### Tuning the lattice parameter a of Al3Cu2Ir (Fmm2) by varying the pressure

I wanted to know at which pressure the lattice parameter a of Al3Cu2Ir (Fmm2) would come to 4.5603 Å, within 0.0020 Å. This was worked out with r2SCAN calculations in VASP. Calculations could be done only for the settings 0, 1.5, 3 and 6 GPa, and no values between or beyond these were available.

At 0 GPa, the first calculation gave 4.6096 Å. At this point the value was too high. From physics, pressure usually shortens the lattice parameters. Following this, 3 GPa was run next and gave 4.5847 Å.

A linear estimate from the last two runs put the target at about 5.9 GPa. The closest setting available was 6 GPa, and the run there gave 4.5613 Å. As this was close enough to 4.5603 Å, the search was finished.

The table below gives every run that was made, in the order in which it was done.

```
pressure (GPa)   a (Å)
0               4.6096
3               4.5847
6               4.5613
```